Among 13 crystals of space group R3m that contain selenium, a crystal with a linear thermal expansion coefficient at 300 K of 4.7 ×10⁻⁶/K is sought, with a tolerance of 0.8 ×10⁻⁶/K. Each candidate is calculated in turn, using PET-OMAD-S in UPET. For each candidate, the shear modulus is available from earlier calculations. The table that follows gives these values.

| candidate | shear modulus (GPa) |
|---|---|
| CdPbTeSe | 21.22 |
| MgZnSe2 | 18.88 |
| GePbTeSe | 22.72 |
| SnPbSeS | 24.40 |
| ZnBeTeSe | 32.84 |
| GeSnSeS | 25.87 |
| ZnHgSe2 | 19.65 |
| ZnCdSeS | 21.91 |
| MgCdSe2 | 13.20 |
| MgPbTeSe | 25.01 |
| ZnCdSe2 | 20.81 |
| MgSe | 10.51 |
| Zn2TeSe | 24.42 |

Within crystals of space group R3m that contain selenium, earlier results show a trend. Those whose shear modulus is higher mostly have a linear thermal expansion coefficient at 300 K that is larger. This trend guides which candidate is taken next.

The first candidate is ZnCdSe2. Its linear thermal expansion coefficient at 300 K comes out as 6.0 ×10⁻⁶/K. Since the result lies above the target, a crystal with a lower shear modulus is taken next: ZnHgSe2, at 19.65 GPa, which gives 4.3 ×10⁻⁶/K. With this result, the target of 4.7 ×10⁻⁶/K is met within the tolerance. The crystal sought has thus been found.